This search looked for the pressure that brought the volume per atom of SrCaO2 (R-3m) to 15.15 Å³, within 0.04 Å³, using PBE calculations in the unnamed plane-wave code. Only 0, 2, 4 and 6 GPa were available as settings for the runs.

The first run, at 0 GPa, gave 15.77 Å³. At this point the result was too high. It is known that pressure lowers the volume per atom, so the search moved to 2 GPa. This gave 15.45 Å³. A linear estimate from the last two runs put the target at about 3.9 GPa, so the next run was at 4 GPa, the closest setting available. It gave 15.16 Å³. The result matched the target of 15.15 Å³ within the tolerance, and no further runs were made.